For Nb2O5 (Cmmm), the mean nearest-neighbour distance depends on strain along [001] under uniaxial stress. The aim is a value of 1.928 Å, within 0.001 Å. The calculations are done with r2SCAN in the unnamed code. The settings at which a calculation may be performed are restricted to -1, 0, +1 and +2 %.

A first calculation at 0 % gives 1.932 Å. So far the result was too high. It is known that stretching a crystal usually moves its atoms apart. That pointed to -1 % as the next setting. The run gave 1.928 Å. The target is 1.928 Å, and this is within the tolerance. We stop here.